**Search over pressure for the target density of BaZr2SnO6 (P4/mmm)**

This memo records a search for the pressure at which BaZr2SnO6 (P4/mmm) has a density of 6.16 g/cm³, within 0.01 g/cm³, using MACE-MPA-0 in MACE 0.3.16. Calculations can be carried out for 0, 2, 4 and 8 GPa only, and at no other setting.

A first calculation at 0 GPa returns 5.89 g/cm³. Value so far: too low. Known behaviour: pressure raises the density. Next setting: 4 GPa, result 6.03 g/cm³. By a linear estimate, the target lies at about 7.7 GPa. Running at the nearest available setting, 8 GPa, gives 6.16 g/cm³. This is within tolerance of the target, and the search ends.